# Searching crystals of space group P3m1 that contain sulfur for a crystal with a given formation energy

Which of 15 crystals of space group P3m1 that contain sulfur has a formation energy of -0.743 eV/atom, within 0.030 eV/atom? We calculate the formation energy one candidate at a time with r2SCAN in GPAW 26.7.0. The following table gives the known mean atomic mass for each candidate.

```
candidate   mean atomic mass (u)
Zn6TeSeS4                     61
MgSnPbS3                      74
Cd8Te3Se4S                   102
HgPtS2                       115
Mg3TeSeS                      52
ZnCd2SeS2                     72
Cd6TeSeS4                     84
Zn5Hg3SeS7                    77
ScCuS2                        43
Zn3Cd3Te5S                   100
Cd8TeSe4S3                    90
BeCd2SeS2                     63
Zn2SeS                        60
Cd3HgTe2S2                   107
Mg2TeS                        52
```

For crystals of space group P3m1 that contain sulfur, earlier results show that the formation energy mostly rises with the mean atomic mass, with a higher mean atomic mass giving a higher formation energy. This steers the search.

We start with BeCd2SeS2, which gives -0.775 eV/atom.

The result is too low, so we move to a crystal with a higher mean atomic mass: ZnCd2SeS2, with 72 u. It gives -0.799 eV/atom.

This time the rule of thumb fails: ZnCd2SeS2 moves the result away from the target. We keep in mind that mean atomic mass is not all that counts and go on. To bring the value up, we take MgSnPbS3, a crystal with a higher mean atomic mass of 74 u. The result is -0.867 eV/atom.

Against the rule of thumb, MgSnPbS3 takes us further from the target. The mean atomic mass is clearly not all that counts, and we go on. We are below the target and move to a higher mean atomic mass: Cd6TeSeS4, at 84 u, yields -0.740 eV/atom.

This crystal is the one the search looks for, so it ends here.